At what biaxial strain in the (010) plane does the volume per atom of In8AsP7 (Cm) come to 25.72 Å³, within a tolerance of 0.05 Å³? This is settled by calculations at the PET-MAD-S 1.6 level in UPET 0.3.1. Calculations are, however, available only at -3, -2, -1 and 0 %, so the answer must be drawn from these settings alone.

Starting at 0 %, one obtains 26.05 Å³. It is known that stretching a crystal usually gives it more volume. As the result obtained so far is too high, the search moves accordingly to -2 %, where the value is 25.42 Å³. A linear estimate from the last two points places the target near -1.0 %, so the next run is at -1 %, the closest setting available. It gives 25.75 Å³. This agrees with the target of 25.72 Å³ to within the tolerance, and the search ends after three runs.